# Reaching a target volume per atom in BaFe2P2 (I4/mmm) by adjusting the pressure

The question is at which pressure the volume per atom of BaFe2P2 (I4/mmm) reaches 17.18 Å³, within 0.08 Å³. Calculations with PET-OMat-S in UPET are used to answer it. No settings other than 0, 2.5, 5 and 10 GPa can be run.

The search begins at 0 GPa, which yields 18.10 Å³. Because pressure lowers the volume per atom, the search can respond to a value that is too high in a definite way. It continues with 5 GPa. That run gives 17.16 Å³. This result is within the tolerance. No further run is needed. By interpolating between the runs, a value of precisely 17.18 Å³ is expected near 4.89 GPa.